Candidates from a set of 11 films with (100) faces are calculated in turn, with PBE in SIESTA 5.4.2, until one has an ionisation energy within 0.200 eV of 7.302 eV.

For each candidate, the band gap is already available from previous calculations.

| candidate | crystal structure | film | band gap (eV) |
|---|---|---|---|
| YSc5N6(100) | C2/m | 9.7 Å | 0.41 |
| ScInO3(100) | C2/m | 11.5 Å | 1.86 |
| La2Si3N4O3(100) | P-42_1m | 7.8 Å | 1.81 |
| Sc2GeTe4(100) | I-4m2 | 8.9 Å | 0.57 |
| Al2GaAs3(100) | I-4m2 | 8.0 Å | 1.20 |
| Na2HgO2(100) | I4/mmm | 3.5 Å | 1.83 |
| AlGaO3(100) | C2/m | 11.8 Å | 2.94 |
| MgZn2O3(100) | C2 | 9.7 Å | 1.78 |
| Sr2ZrSnO6(100) | I4/m | 11.6 Å | 2.71 |
| ZrO2(100) | P4_2/mnm | 12.3 Å | 3.55 |
| Sn2SeS(100) | Pmn2_1 | 6.2 Å | 0.81 |

Earlier results for films with (100) faces show that those with a larger band gap mostly have a higher ionisation energy. This guides the choice.

The calculation for Al2GaAs3(100), the first candidate, yields 5.112 eV.

The value lies below the target. Next comes Sr2ZrSnO6(100), which has a larger band gap, namely 2.71 eV, and gives 5.684 eV.

Since the value is too low, the search moves to a larger band gap. ZrO2(100), with 3.55 eV, gives 7.229 eV.

This is the crystal sought. The search ends after three runs.